This entry determines, by calculations with PBEsol in VASP 6.6.1, the pressure that brings the density of KHf2BiO6 (Amm2) to 8.62 g/cm³ within 0.04 g/cm³. Runs can be performed only at 0, 5, 10 and 15 GPa.

A first run at 15 GPa gives 9.09 g/cm³. Given that pressure raises the density, a value that is too high points towards 10 GPa. The run at that setting gives 8.87 g/cm³. A straight line through the last two runs reaches the target at about 4.3 GPa. The nearest available setting, 5 GPa, gives 8.63 g/cm³. This falls within the tolerance of the target, so the search ends.